**Finding a target effective electron mass among crystals of space group P2/c**

Among 11 crystals of space group P2/c, I searched for the one whose effective electron mass is 0.222 mₑ, with a tolerance of 0.040 mₑ. I calculated the effective electron mass for each candidate in turn using PBE in VASP.

The table below lists the band gap of each candidate, taken from earlier calculations.

\begin{tabular}{lr}
\hline
candidate & band gap (eV) \\
\hline
HfGeO4 & 3.335 \\
SiGeO4 & 2.908 \\
ZnTeO4 & 0.639 \\
NbInO4 & 3.126 \\
ScAlIn2N4 & 1.713 \\
TaInO4 & 3.499 \\
LuNbO4 & 3.396 \\
YSc4GaN6 & 0.530 \\
YSbO4 & 2.405 \\
NaAuTe4 & 0.417 \\
SrMgZnN2 & 1.047 \\
\hline
\end{tabular}

For crystals of space group P2/c, earlier results suggest that the effective electron mass is mostly larger when the band gap is larger. I used this rule to pick candidates.

My first calculation was for HfGeO4, with a result of 0.528 mₑ. To bring the result down, I went to SiGeO4, which has a smaller band gap (2.908 eV). Its result was 0.308 mₑ. From a linear estimate based on the last two results, the target should lie near a band gap of 2.741 eV. The closest remaining candidate was YSbO4, at 2.405 eV, which gave 0.446 mₑ. For YSbO4, the value went in the wrong direction, which shows that the band gap alone does not decide the result. I kept on with the search. Since the result was above the target, I moved to a smaller band gap and tried ScAlIn2N4 (1.713 eV), which gave 0.195 mₑ. This crystal is the one I was looking for, so the search ended there.